Matching a set effective electron mass within crystals that contain lithium

Which of 10 crystals that contain lithium has an effective electron mass of 0.469 mₑ, within 0.010 mₑ? The effective electron mass is calculated for one candidate at a time with PBE+D3(BJ) in GPAW.

Candidates and their band gap, from prior calculations:

```json
[
  {"candidate": "LiAlBr4", "structure": "P-4m2", "band gap (eV)": 0.710},
  {"candidate": "Na2LiF3", "structure": "Immm", "band gap (eV)": 6.795},
  {"candidate": "LiInPBr", "structure": "R3m", "band gap (eV)": 0.802},
  {"candidate": "LiInPCl", "structure": "R3m", "band gap (eV)": 1.016},
  {"candidate": "LiBr", "structure": "rock salt", "band gap (eV)": 5.226},
  {"candidate": "LiBiSCl2", "structure": "Cmcm", "band gap (eV)": 2.402},
  {"candidate": "LiAsBr4", "structure": "C2/m", "band gap (eV)": 1.935},
  {"candidate": "LiBiCl4", "structure": "C2/m", "band gap (eV)": 2.808},
  {"candidate": "LiInPI", "structure": "R3m", "band gap (eV)": 0.629},
  {"candidate": "BaLiTeF", "structure": "P4/nmm", "band gap (eV)": 2.617}
]
```

Among crystals that contain lithium, a larger band gap mostly goes with a larger effective electron mass, according to earlier results. The search uses this.

1. The search starts with LiAsBr4, which gives 0.546 mₑ.
2. The result exceeds the target. Next is a crystal with a smaller band gap, LiInPBr (0.802 eV), which gives 0.426 mₑ.
3. A linear estimate from the last two results gives a band gap of about 1.208 eV. The closest remaining candidate is LiInPCl (1.016 eV), which yields 0.464 mₑ.

This crystal meets the criterion, so no further candidates are checked.